### Finding the biaxial strain in the (0001) plane that gives SnS2 (CdI2 type) a wanted Poisson's ratio

Using PBE+D3(BJ) in Quantum ESPRESSO 7.5, we calculate the Poisson's ratio of SnS2 (CdI2 type) at several values of the biaxial strain in the (0001) plane until it reaches 0.244, within 0.002. Here the available settings are -2, -1, 0, +1 and +2 %, and results exist for no others.

We begin at 0 % and obtain 0.233.

The result falls short of the target, and one run cannot tell us which way to go. A second run at −1 % gives 0.243. That is close enough to the target, and the search is complete after two runs.